Search over biaxial strain in the (0001) plane for KZnSb (P-6m2). Target band gap: 0.16 eV ± 0.02 eV. Method PBEsol, program VASP 6.6.1. We can compute at 0, +1.5, +3 and +4.5 %, and at no setting in between.

Starting at +1.5 %: 0.32 eV. Too high, and the direction is not yet known. Second run at 0 %: 0.48 eV.

Drawing a line through the last two results gives about +3.0 %. At +3 % the result is 0.15 eV. That meets the target of 0.16 eV within tolerance. Search closed after three runs.